**Finding a match for a specified ionisation energy among single layers**

The goal was to identify which of 12 single layers has an ionisation energy of 6.30 eV to within 0.06 eV. For this purpose, the ionisation energy was calculated with PBE+D3(BJ) in VASP 6.6.1, one candidate after another. For each candidate, the mean nearest-neighbour distance obtained in earlier calculations is given in the table below.

```
candidate     mean nearest-neighbour distance (Å)
PdPtS4                                     2.3856
SbI3                                       3.0342
Bi2Sb4Te7Se2                               3.0006
SbPO4                                      1.6263
MgZnI4                                     2.8695
HgSbS3                                     2.3872
LiIO4                                      1.8328
SiP                                        2.2650
Re3Se4Cl                                   2.4822
Pt3SnS8                                    2.4098
ScSbTe3                                    2.9254
SnPbI6                                     2.9459
```

Earlier results for single layers show that those with a larger mean nearest-neighbour distance mostly have a lower ionisation energy, and this trend guided the choice among the candidates. We began with SbI3, for which the calculation yields 6.08 eV. As the value lies below the target, the search continued with ScSbTe3, which has a smaller mean nearest-neighbour distance of 2.9254 Å and gives 5.19 eV. Contrary to the rule of thumb, the result for ScSbTe3 moved away from the target, indicating that the mean nearest-neighbour distance is not the sole factor, and the search continued with the remaining candidates. As the value lies below the target, the search continued with PdPtS4, which has a smaller mean nearest-neighbour distance of 2.3856 Å and gives 6.30 eV. This candidate is accordingly the crystal in question, which brought the search to an end.